Among 13 crystals that contain phosphorus, I want one whose mean nearest-neighbour distance is 2.3995 Å, within 0.0300 Å. I run MACE-MPA-0 in MACE 0.3.16, one candidate after another. The table gives the known mean atomic mass of every candidate.

```
candidate            mean atomic mass (u)
AlB3P4 (P-43m)                         23
Al3AsP2O12 (C2)                        23
ZrP2 (Pnma)                            51
AlGa2InPN3 (Cm)                        44
GaAlP2 (F-43m)                         40
Ga3InB2P6 (C2)                         44
BiP (zinc blende)                     120
Zn3AsP (Cmme)                          60
Cr3Fe3Ni2P2 (P-4m2)                    50
Mg2SnPBr3 (P4/mmm)                     63
MgVPBr (Pmm2)                          47
NbP (NiAs type)                        62
Rh2P (antifluorite)                    79
```

Among crystals that contain phosphorus, a higher mean atomic mass has mostly gone with a larger mean nearest-neighbour distance in earlier results. This guides my choice. Zn3AsP comes first. It gives 2.4898 Å. The result is above the target, so the next pick has a lower mean atomic mass. That is ZrP2, with 51 u, and it gives 2.5812 Å. Against expectation, ZrP2 ends up further from the target. Other things besides the mean atomic mass matter. I carry on. We continue with GaAlP2, whose mean atomic mass is lower at 40 u, because the last result is too high. This yields 2.3796 Å. This crystal fits, which ends the search.